Identifying one of the crystals of space group Pa-3 with a specified density

This entry records a search among 12 crystals of space group Pa-3 for one with a density of 7.31 g/cm³, to within 0.10 g/cm³. Candidates are calculated one after another using MACE-MPA-0 in MACE.

As a guide, the mean atomic mass of each candidate is tabulated below.

| candidate | mean atomic mass (u) |
|---|---|
| MnTe2 | 103.4 |
| PtSb2 | 146.2 |
| NbO2 | 41.6 |
| TiO2 | 26.6 |
| RuO2 | 44.4 |
| WP2 | 81.9 |
| CoS2 | 41.0 |
| PdSe2 | 88.1 |
| PdSb2 | 116.6 |
| HgSe2 | 119.5 |
| GeO2 | 34.9 |
| MoSe2 | 84.6 |

In earlier work on crystals of space group Pa-3, crystals with a higher mean atomic mass have mostly shown a higher density. The next candidate is chosen with this in mind.

1. First, WP2 was calculated, giving 7.66 g/cm³.
2. The result exceeds the target. The next candidate is therefore NbO2, whose mean atomic mass is lower at 41.6 u. Its result was 6.15 g/cm³.
3. Too low. Following the rule of thumb, RuO2 was chosen next for its higher mean atomic mass of 44.4 u, and it gave 7.35 g/cm³.

This identifies the crystal in question, and no further candidates were examined.